Finding the biaxial strain in the (010) plane that gives ZnSe2C2 (Pc) a prescribed volume per atom

At what biaxial strain in the (010) plane does the volume per atom of ZnSe2C2 (Pc) come to 15.28 Å³? A result within 0.05 Å³ is accepted, and each run is made with PBEsol in GPAW. Only a limited set of settings is available for the calculations, namely -2.4, -1.2, 0, +1.2 and +2.4 %.

The search is begun at +2.4 %, where 15.54 Å³ is found.

The next setting is fixed by the observation that stretching a crystal usually gives it more volume. As the present value is too high, the run is made at 0 %. It gives 15.06 Å³.

Drawing a straight line through the two most recent results places the target at about +1.1 %. The calculation is carried out at +1.2 %, the setting closest to this, giving 15.30 Å³.

Since this lies within the tolerance, no further run is needed.

The runs are collected in the following table, in the order in which they were made.

| strain (%) | volume per atom (Å³) |
|---|---|
| 2.4 | 15.54 |
| 0 | 15.06 |
| 1.2 | 15.30 |